Which of 11 crystals that contain indium has a mean nearest-neighbour distance of 2.391 Å, within 0.030 Å? The mean nearest-neighbour distance is calculated with r2SCAN in VASP, one candidate at a time. Known values of the mean atomic mass for the candidates are as follows.

| candidate | structure | mean atomic mass (u) |
|---|---|---|
| InHgPt | P3m1 | 170.2 |
| In4CoCu7 | P-3m1 | 80.3 |
| Sc3InN4 | P2_1/m | 38.2 |
| AlGa2In3P6 | Pm | 58.1 |
| InCuGeSe4 | I-4 | 81.0 |
| In2Ag2TeSe3 | C2 | 101.2 |
| Sc2InCuO4 | P-6m2 | 41.5 |
| GaInSeS | Pmn2_1 | 73.9 |
| InAgAuPd | F-43m | 131.5 |
| In2H2C | I-4m2 | 48.7 |
| Ga2In2SbAs3 | R3m | 89.5 |

For crystals that contain indium, previous results indicate that the mean nearest-neighbour distance is mostly larger where the mean atomic mass is higher. Candidates are chosen accordingly.

For the first candidate, InCuGeSe4, the mean nearest-neighbour distance is found to be 2.423 Å.

The value lies above the target. The next candidate has a lower mean atomic mass: GaInSeS, at 73.9 u, which gives 2.442 Å.

The result for GaInSeS moved away from the target, contrary to the rule of thumb. The mean atomic mass therefore does not decide the matter alone. The search continues. Since the result is too high, AlGa2In3P6 is chosen next for its lower mean atomic mass of 58.1 u. The result is 2.408 Å.

This crystal is the one sought, and the search ends here.